We search 11 crystals that contain oxygen for one with a band gap of 1.8 eV to within 0.2 eV, computing each candidate in turn with AK13 in VASP. Before the calculations, each crystal structure was relaxed with PBEsol.

Each candidate's mean atomic mass, known in advance, is given in the table.

```
candidate,structure,mean atomic mass (u)
CrSbO3,R3c,44.35
Ba2ZrTiO6,Fm-3m,50.97
CrBiO3,R3c,61.79
Ba2TiSnO6,Fm-3m,53.72
Li3AlGa2O6,C2/m,23.60
Nb2O5,C2/m,37.97
Ba2HfTiO6,Fm-3m,59.70
LiAlO2,R-3m,16.48
Ba2TiPbO6,Fm-3m,62.57
Li3Al2GaO6,C2/m,20.04
LiGaO2,R-3m,27.17
```

Prior data on crystals that contain oxygen link a higher mean atomic mass with a smaller band gap in most cases. This relation directs the search.

For Nb2O5, the first candidate, the band gap comes out as 2.7 eV. The value is too high. Next comes CrSbO3, with a higher mean atomic mass of 44.35 u, giving 2.3 eV. Drawing a straight line through the last two results suggests a mean atomic mass near 52.32 u. The nearest remaining candidate is Ba2ZrTiO6 (50.97 u), giving 2.9 eV. The rule of thumb fails for Ba2ZrTiO6, whose result moved away from the target. The mean atomic mass alone does not decide the outcome. To lower the result, the search moves to a higher mean atomic mass with Ba2HfTiO6 (59.70 u), which gives 3.0 eV. Contrary to the expected trend, Ba2HfTiO6 moves the result away from the target. The mean atomic mass is clearly not the whole story. Since the value lies above the target, we choose Ba2TiPbO6, a crystal with a higher mean atomic mass (62.57 u). It returns 1.8 eV. The search ends with Ba2TiPbO6, whose result of 1.8 eV matches 1.8 eV after five runs.